How to tune the electron affinity of LiI (rock salt) through the thickness of a film with (110) faces

Our goal is an electron affinity of 2.125 eV for LiI (rock salt), within 0.002 eV, and the setting we can change is the thickness of a film with (110) faces. We find it by running PBEsol calculations in GPAW. Before we look for an answer, keep in mind that calculations can only be run at a fixed set of settings, namely 4.3, 8.5, 12.8 and 17 Å.

To start, we run the calculation at 4.3 Å. It gives 2.131 eV.

With 8.5 Å, the next run gives 2.125 eV. We chose this setting because the first run, made at one end of the range, gave a value that was too high, which leaves only the settings on one side.

Because this is within the tolerance, the search is finished after two runs.